### The biaxial strain in the (0001) plane needed for a chosen Fermi velocity in NiAgAsCl (R3m)

For NiAgAsCl (R3m), which biaxial strain in the (0001) plane brings the Fermi velocity to 3.187 ×10⁵ m/s, within 0.006 ×10⁵ m/s? We calculate it with PBE, using VASP. Only -0.8, 0, +0.8 and +1.6 % are possible settings for a run here.

Run one, at +1.6 %: 3.105 ×10⁵ m/s.

The first run used a setting at the end of the range. Its result was too low. Only settings on one side remain. The next run uses 0 %. It gives 3.186 ×10⁵ m/s.

The result matches 3.187 ×10⁵ m/s within the tolerance, which ends the search after two runs.